The question was which of 9 crystals of space group P4/mmm would give a volume per atom of 11.173 Å³, with a tolerance of 0.100 Å³. Candidates were calculated one after the other with PBE in Quantum ESPRESSO. The table below gives the mean atomic mass of every candidate, which was known beforehand.

\begin{tabular}{lr}
\hline
candidate & mean atomic mass (u) \\
\hline
Sn2SN & 71 \\
LaYFe2O6 & 44 \\
CuW & 124 \\
RhIr & 148 \\
KHf2BiO6 & 70 \\
La3TiAl2O9 & 44 \\
ScTiN2 & 30 \\
RbYMo2O6 & 46 \\
BaRu2PbO6 & 64 \\
\hline
\end{tabular}

We used a trend seen in earlier results for crystals of space group P4/mmm: a higher mean atomic mass mostly went with a larger volume per atom.

1. The search began with KHf2BiO6. Its volume per atom was calculated as 14.041 Å³.
2. Since the value was too high, the next candidate had a lower mean atomic mass. This was ScTiN2, with a mean atomic mass of 30 u, and it gave 10.479 Å³.
3. With the result too low, we chose LaYFe2O6, whose mean atomic mass of 44 u was higher. Its calculation gave 11.179 Å³.

That result matched 11.173 Å³ within the tolerance, so the search stopped after three runs.